# Matching a target electronic permittivity within a set of crystals of three elements

The search covers 8 crystals of three elements. Target: an electronic permittivity of 3.056, within 0.200. Each run is one r2SCAN+D3(BJ) calculation in the unnamed code for one candidate. Geometry: relaxed with PBE+D3(BJ) before the calculations shown here. Each candidate's minimum direct gap has been calculated before. The values are listed below.

```
candidate       minimum direct gap (eV)
SnSeS (P3m1)                       1.63
Sc2H3Br3 (R32)                     2.46
Sc2Br3Cl3 (R3)                     3.67
HfNCl (R-3m)                       2.89
Sc2Br3F3 (R3)                      3.56
WMoS4 (P-6m2)                      1.65
Sc2I3Br3 (R3)                      2.67
Sn2SeS3 (P3m1)                     1.35
```

For crystals of three elements, a larger minimum direct gap mostly means a lower electronic permittivity. We use this to choose the next candidate.

1. We calculate Sn2SeS3 first. It gives 7.991.
2. Too high. We move to a larger minimum direct gap and pick HfNCl, whose minimum direct gap is 2.89 eV. This gives 4.862.
3. Above the target. Next candidate: Sc2Br3F3, with a larger minimum direct gap of 3.56 eV. Result: 3.104.

This crystal meets the target of 3.056. The search ends after three runs.